The aim of this search is to find which of 11 crystals of four elements has a formation energy of −0.46 eV/atom, within 0.08 eV/atom. The formation energy is calculated with PBE in CP2K 2026.2 for one candidate at a time. For each candidate, the volume per atom is already known from earlier calculations. These values are listed below.

```
candidate           volume per atom (Å³)
AlGaIn2Se6 (R3)                   24.396
ZrWSi2Ge2 (C2)                    16.152
LaYCu2O4 (C2/m)                   17.151
ZrTiZn2O6 (R-3)                   11.374
Rb2SnPbI6 (P4/mmm)                51.693
SnPbB2O6 (R-3)                    12.673
SnPb2SeS2 (I4/mmm)                27.526
ScTaPb2O6 (Fm-3m)                 13.727
Sr2TiIrO6 (P4/mcc)                12.422
HgPb2Te2Se (P-3m1)                31.571
Sr2VBiO6 (I4/m)                   14.356
```

Among crystals of four elements, earlier results show that those with a larger volume per atom mostly also have a higher formation energy. This trend guided the choice of candidates. The first candidate is SnPbB2O6, and its formation energy comes out as −1.86 eV/atom. As this is below the target, the next candidate is HgPb2Te2Se, whose volume per atom of 31.571 Å³ is larger. Its calculation yields −0.30 eV/atom. The last two results define a straight line that reaches the target at a volume per atom of about 29.633 Å³. Of the candidates not yet calculated, SnPb2SeS2 (27.526 Å³) is closest, and its result is −0.50 eV/atom. Since this lies within the tolerance, the crystal in question is the one sought, and the search stops after three runs.